Which of these 12 crystals of space group C2/m has a shear modulus of 42.95 GPa, within 3.00 GPa? I answered this with SevenNet-0 calculations in SevenNet, one candidate after another.

Earlier calculations give the following volume per atom for the candidates:

| candidate | volume per atom (Å³) |
|---|---|
| Al5Ni4Cu | 13.25 |
| Ge4Te2SeS | 24.35 |
| YSc6InN8 | 12.12 |
| TaNb3C2N2 | 11.22 |
| Ni4Pd | 11.79 |
| CoNiCu4Sn2 | 13.81 |
| La2AlGaO6 | 11.65 |
| In2Ag3BiO6 | 16.43 |
| Sr2ZrNbO6 | 13.97 |
| Ca2HfRuO6 | 12.48 |
| Sr4IrSbO8 | 15.03 |
| Sc7AlN8 | 11.09 |

I rely on a trend seen in earlier results for crystals of space group C2/m: those with a larger volume per atom mostly have a lower shear modulus.

For Ge4Te2SeS, the first candidate, I get 36.16 GPa. The value falls short, so the next candidate is In2Ag3BiO6, with the smaller volume per atom of 16.43 Å³. I get 19.85 GPa. With In2Ag3BiO6 the value went the wrong way, contrary to the rule of thumb. The volume per atom alone does not decide it, and I go on. To bring the value up I go to a smaller volume per atom: CoNiCu4Sn2 at 13.81 Å³ gives 29.58 GPa. That is too low, so I take a crystal with a smaller volume per atom: YSc6InN8, with 12.12 Å³. It gives 100.75 GPa. The last two results define a straight line that reaches the target at a volume per atom of about 13.49 Å³. Of the candidates not yet calculated, Al5Ni4Cu (13.25 Å³) is closest, and its result is 44.50 GPa. The result is close enough to 42.95 GPa, which makes this the crystal I was after.